Using LDA in the unnamed plane-wave code, I calculated the formation energy for one candidate at a time, to find which of 10 crystals that contain lead reaches -2.5405 eV/atom within 0.0900 eV/atom. Earlier calculations provide the volume per atom for all of the candidates, which I list here.

| candidate | structure | volume per atom (Å³) |
|---|---|---|
| TaPb2BiO6 | I4/m | 14.4 |
| Sn2Pb2Se3S | I4/mmm | 26.0 |
| Cs2Pb2Br3Cl3 | Pmmm | 36.1 |
| HfSnPbC | Pmm2 | 22.3 |
| PbS | rock salt | 25.0 |
| ZrTi2Pb3O9 | Cm | 12.7 |
| Cs2Pb2IBr2Cl3 | Pmm2 | 37.2 |
| YNbPb2O6 | Fm-3m | 14.1 |
| PbTiO3 | cubic perovskite | 11.7 |
| Pb3TeS2 | I4/mmm | 27.7 |

For crystals that contain lead, earlier results indicate that the formation energy is mostly higher where the volume per atom is larger. The choice of candidates followed this.

The first calculation, for Sn2Pb2Se3S, gave -0.4977 eV/atom.

Since this exceeds the target, I turned to a crystal with a smaller volume per atom, namely PbTiO3 (11.7 Å³), and obtained -2.6165 eV/atom.

This crystal is therefore the one sought, found after two runs.